Calculations with r2SCAN+rVV10, performed in VASP, are used to determine the biaxial strain in the (0001) plane at which WMoSe4 (P-6m2) attains a band gap of 0.68 eV, within 0.03 eV. No settings other than 0, +1.2, +2.4 and +3.6 % are accessible to calculation.

The initial run is made at 0 % and gives 1.03 eV.

At the limit of the range the value obtained was higher than required. The search therefore moves inward to +2.4 %, for which the calculation gives 0.67 eV.

The result 0.67 eV at +2.4 % meets the target, and the search ends after two runs.